A target density of states near the Fermi level among crystals that contain titanium

We look among 13 crystals that contain titanium for one whose density of states near the Fermi level is 1.36 states/eV per atom, to within 0.03 states/eV per atom. Each candidate is calculated separately with PBE in SIESTA. Here is the volume per atom of each candidate, known from earlier calculations:

```
candidate,structure,volume per atom (Å³)
TiVC2,R-3m,9.58
Ti2NbGe6,C222,16.45
TiMo2,Fmmm,16.02
TiRu2W,P4/mmm,14.85
Zr3TiN4,Cmmm,11.63
Ti3CoPd2Ge3,Amm2,15.33
TiNbMo2N4,Cm,10.33
ScTi6Mo,P-6m2,17.69
Ti3WSi4,Pm,14.73
Ti2SeS,P-6m2,16.33
TiMoSi2,P-6m2,15.05
TiTaW2,Cmm2,16.84
Ti3NbSi2Ge2,Pmm2,16.04
```

For crystals that contain titanium, earlier results point one way: a larger volume per atom mostly comes with a higher density of states near the Fermi level. The choice of candidate follows this. We start with Ti2SeS, which gives 0.62 states/eV per atom. Too low. So next a crystal with a larger volume per atom: ScTi6Mo, whose volume per atom is 17.69 Å³. It gives 1.37 states/eV per atom. This crystal meets the condition, and the search ends here.